### Dependence of the density of PtIrGe2 (Pmc2_1) on the biaxial strain in the (010) plane

At what biaxial strain in the (010) plane does the density of PtIrGe2 (Pmc2_1) come to 13.81 g/cm³, within 0.02 g/cm³? To find out, calculations were run with PBE in SIESTA. Calculations are available only at the settings -3.6, -2.4, -1.2 and 0 %.

At 0 %, the first calculation yields 13.37 g/cm³. The value so far is too low. Since stretching a crystal usually lowers its density, the next run used -2.4 %, which gave 13.66 g/cm³. A straight line through the last two runs reaches the target at about -3.6 %. The nearest available setting is -3.6 %, which gives 13.80 g/cm³. This is close enough to the target of 13.81 g/cm³, and the search stops.